A search over pressure for a chosen density of RbLuAsI (R3m)

This search concerned the pressure needed for RbLuAsI (R3m) to reach a density of 6.10 g/cm³, within 0.03 g/cm³. The density was calculated with PBE+D3(BJ), using SIESTA. The calculations were restricted to the settings 0, 1, 2 and 4 GPa, and no other values were accessible.

The first run, at 4 GPa, gave 6.40 g/cm³. Because pressure raises the density, and the value obtained so far was too high, the appropriate next setting was 1 GPa. It gave 5.95 g/cm³.

A straight line through the last two runs reached the target at about 2.0 GPa. The nearest available setting was 2 GPa, which gave 6.11 g/cm³. This was within the tolerance, and the search ended there.